A screen of crystals that contain hafnium by longitudinal speed of sound

To find a crystal with a longitudinal speed of sound of 5.35 km/s, within 0.09 km/s, candidates from a set of 9 crystals that contain hafnium are calculated one by one. The calculations use SevenNet-0 in SevenNet.

For each candidate, the mean nearest-neighbour distance is already known from previous calculations. These values are listed below.

| candidate | mean nearest-neighbour distance (Å) |
|---|---|
| Hf2SiGeO8 (I-4) | 1.7976 |
| ScHfB4 (Immm) | 2.0463 |
| Hf2TiCN2 (P3m1) | 2.2143 |
| Hf5NbN6 (C2/m) | 2.2267 |
| HfTiRuN3 (Imm2) | 2.0843 |
| HfCo2NiSi4 (Pm) | 2.3652 |
| HfTaVN3 (P-6) | 2.1230 |
| HfGe (rock salt) | 2.7151 |
| ZrHfGe2 (P4/mmm) | 2.7345 |

Among crystals that contain hafnium, earlier results suggest that the longitudinal speed of sound mostly falls as the mean nearest-neighbour distance rises. The search uses this to choose the next candidate. The search begins with ScHfB4, which gives 6.53 km/s. The last result is too high, so a crystal with a larger mean nearest-neighbour distance is next: HfCo2NiSi4, whose mean nearest-neighbour distance is 2.3652 Å. It gives 5.32 km/s. With this result the search is complete. It took two runs in total.